# Adjusting the biaxial strain in the (11-20) plane to set the volume per atom of AgInTe2 (R3m)

Using VASP 6.6.1 with PBE, we search for the biaxial strain in the (11-20) plane at which the volume per atom of AgInTe2 (R3m) comes to 35.229 Å³ within 0.040 Å³. The calculations are limited to a fixed set of settings, namely -0.8, 0, +0.8 and +1.6 %.

We start at -0.8 %, which gives 34.956 Å³. It is well established that stretching a crystal usually gives it more volume. With the current value too low, the sensible next choice is 0 %, and it yields 35.238 Å³.

The result falls within the tolerance, which completes the search in two runs. Between the runs, an interpolation suggests that 35.229 Å³ is reached exactly at about -0.026 %.